# Screening of crystals that contain zinc by cohesive energy

The question is which of 10 crystals that contain zinc has a cohesive energy of 4.5 eV/atom, within 0.1 eV/atom. Candidates were calculated one after another with AFQMC using the unnamed code. Before the present calculations, all structures had been relaxed using r2SCAN.

Each candidate's mean atomic mass, known beforehand, is shown below.

| candidate | mean atomic mass (u) |
|---|---|
| ZnSiO3 (R3c) | 28.3 |
| HgZnTe2 (P-4m2) | 130.3 |
| ZnCdO2 (P-4m2) | 52.4 |
| ZnCdSeS (Pmm2) | 72.2 |
| ZnAlSbSe (R3m) | 73.3 |
| ZnAlPSe (R3m) | 50.6 |
| ZnBeTe2 (R3m) | 82.4 |
| ZnGeO3 (R3c) | 37.2 |
| ZnCdTeSe (Pmm2) | 96.1 |
| ZnCN2 (R-3m) | 26.4 |

Among crystals that contain zinc, a higher mean atomic mass has been found in earlier results to go mostly with a lower cohesive energy, and the choice of candidates was guided accordingly.

A value of 2.9 eV/atom was obtained for the first candidate, ZnCdSeS. This result is too low, so a candidate with a lower mean atomic mass was taken next: ZnCN2, with a mean atomic mass of 26.4 u. It gave 4.7 eV/atom. The two most recent results, joined by a straight line, point to a mean atomic mass of roughly 31.5 u. ZnSiO3, with 28.3 u, is the nearest remaining candidate, and its calculation gave 5.2 eV/atom. Contrary to expectation, the result for ZnSiO3 lies further from the target, so the mean atomic mass alone is not decisive. Further candidates were then calculated. A crystal with a higher mean atomic mass was needed after this high value, and ZnAlPSe, at 50.6 u, was calculated, giving 3.6 eV/atom. By a linear estimate from the two latest results, the target corresponds to a mean atomic mass of about 38.1 u. The closest remaining candidate, ZnGeO3 at 37.2 u, yielded 4.5 eV/atom. The result matches the target of 4.5 eV/atom, and the search among the crystals was ended.